The transverse strain of Nb3Sb (Pm-3n) as a function of strain along [001] under uniaxial stress

The goal is a transverse strain of −0.29 % for Nb3Sb (Pm-3n), within 0.04 %. We vary the strain along [001] under uniaxial stress and calculate with PBE in VASP 6.6.1. Calculations are available only at -1.6, -0.8, +0.8 and +1.6 %.

Run one uses +1.6 % and gives −0.37 %. So far the value is too low. The next setting is +0.8 %, chosen because a crystal that is stretched in one direction usually shrinks across it. It gives −0.19 %. Results for +0.8 % and +1.6 % enclose the target of −0.29 %. These settings are neighbours, and both miss the tolerance. The best result is −0.37 %, for +1.6 %. Interpolating linearly gives an estimate of about +1.24 %.